At which pressure does the Fermi velocity of NbC (rock salt) come to 8.24 ×10⁵ m/s, within 0.01 ×10⁵ m/s? This is determined with PBEsol in Quantum ESPRESSO 7.5. No settings other than 0, 1.5, 3 and 4.5 GPa were considered in the runs.

Starting at 0 GPa, a value of 8.21 ×10⁵ m/s is obtained. The first run was made at the extreme setting and gave a value that is too low, so only settings on one side remain. The next run, at 1.5 GPa, gives 8.24 ×10⁵ m/s. This result lies within the tolerance, so no further runs are made.